We sought the biaxial strain in the (100) plane at which the volume per atom of Si2GeO6 (C2) reaches 13.85 Å³, within 0.02 Å³, using PBE calculations in GPAW. Only the settings 0, +0.5, +1 and +1.5 % are accessible in the present set of runs.

We started at 0 %, which gives 13.66 Å³. At this stage the result was too low. It is known that stretching a crystal usually gives it more volume, so +0.5 % was chosen next, giving 13.76 Å³. At +1 %, the setting closest to the linear estimate of +0.95 %, the result is 13.86 Å³. The result agrees with the target of 13.85 Å³ within the tolerance, so the search stopped here.

A full record of the runs, kept in the order of execution, is given in the table below.

```
strain (%)  volume per atom (Å³)
0                          13.66
0.5                        13.76
1                          13.86
```